Target: a minimum direct gap of 5.88 eV for BaClF (P4/nmm), to within 0.01 eV. Variable: pressure. Calculations: r2SCAN, GPAW. Calculations are available only at 0, 1.5, 3 and 4.5 GPa.

An initial calculation at 4.5 GPa gives 5.84 eV.

The value from the first run, taken at the outermost setting, was too low. This left one side of the range open, and 1.5 GPa was tried next, with the result 5.92 eV.

A straight line through the last two runs reaches the target at about 3.0 GPa. The nearest available setting is 3 GPa, which gives 5.88 eV.

This meets the target within the tolerance. No further runs were made.